Our question is at what biaxial strain in the (0001) plane the volume per atom of InSe (P6_3/mmc) reaches 30.68 Å³, allowing a tolerance of 0.05 Å³. To answer it, we run calculations with PBE+D3 in SIESTA. Only -0.8, 0, +0.8 and +1.6 % are available as settings for the runs, and any answer must be chosen from among them.

At -0.8 %, the starting point of the search, the result is 30.08 Å³. With a value that is too low, we can use what physics tells us to pick the next setting. In this case stretching a crystal usually gives it more volume, which points toward +0.8 %, and that setting gives 30.71 Å³. This is close enough to 30.68 Å³ to count as a match, so no further runs are needed. In total we made two runs. By interpolating between our results, we find that exactly 30.68 Å³ corresponds to about +0.724 %.